## Searching among films with (010) faces that contain tellurium for a target electron affinity

Which of these 11 films with (010) faces that contain tellurium has an electron affinity of 4.054 eV, within 0.030 eV? We calculate the electron affinity with LDA in CP2K, one candidate at a time. The structures used here had already been relaxed with another method, PBE. Earlier calculations provide the band gap for all candidates, listed here.

\begin{tabular}{lrrr}
\hline
candidate & crystal structure & film & band gap (eV) \\
\hline
Cd3TeSeS(010) & Cm & 8.8 Å & 1.4 \\
CdSn2Te2Se(010) & P2\_1/m & 8.8 Å & 0.6 \\
Bi4AsTe4I(010) & C2/m & 8.7 Å & 0.3 \\
BiSb3Te4Se2(010) & Cm & 4.2 Å & 1.5 \\
Na2Bi2TeS3(010) & Cm & 4.2 Å & 1.9 \\
P2Te3(010) & Pnma & 3.8 Å & 1.1 \\
Ge5Te4S(010) & Cm & 4.2 Å & 0.8 \\
Ge5Te3SeS(010) & Cm & 6.2 Å & 0.8 \\
Cd5Te3Se2(010) & Cm & 4.6 Å & 2.0 \\
Ge2Sb2Te5(010) & Cm & 6.1 Å & 0.7 \\
BiSbTe2S(010) & C2/m & 8.4 Å & 0.8 \\
\hline
\end{tabular}

We can use what is known about films with (010) faces that contain tellurium. In earlier results, those with a larger band gap mostly had a smaller electron affinity, and we choose the next candidate accordingly.

1. For Ge2Sb2Te5(010), our first candidate, the calculation gives 4.128 eV.
2. To bring the result down, we pick a crystal with a larger band gap, namely Ge5Te4S(010) at 0.8 eV. The calculation gives 4.167 eV.
3. Here the rule of thumb fails: Ge5Te4S(010) takes us further from the target. The band gap alone does not decide the result, but we continue. To bring the result down, we pick a crystal with a larger band gap, namely P2Te3(010) at 1.1 eV. The calculation gives 4.046 eV.

So this crystal fits the target within the tolerance, and we stop here.